The question is which share of Si replaced by Ti brings the volume per atom of SiO2 (P3_221) to 17.38 Å³, within 0.40 Å³. Calculations with PBE in CP2K answer it. Runs are possible only at 0, 33.3, 66.7 and 100 %.

First setting: 33.3 %. Result: 14.92 Å³.

The value falls short of the target. One run cannot show which way to go. A second run at 66.7 % gives 17.37 Å³. This matches the target within the tolerance. The search ends here.